Search over biaxial strain in the (0001) plane for a chosen strain normal to the plane of LaGaO3 (R-3c)

At which biaxial strain in the (0001) plane does the strain normal to the plane of LaGaO3 (R-3c) come to −1.028 %, within 0.100 %? Calculations with MACE-MPA-0 in MACE answer this. The data set covers -1.5, -0.75, +0.75 and +1.5 % and no intermediate settings.

A first calculation at −1.5 % yields 1.082 %. So far the result is too high, and a crystal that is stretched in a plane usually gets thinner across it. This points to +0.75 % as the next setting. It gives −0.511 %. By a linear estimate from the last two runs, the target lies at about +1.48 %. Running at +1.5 %, the nearest available setting, gives −1.004 %. This is within the tolerance, so the search ends here.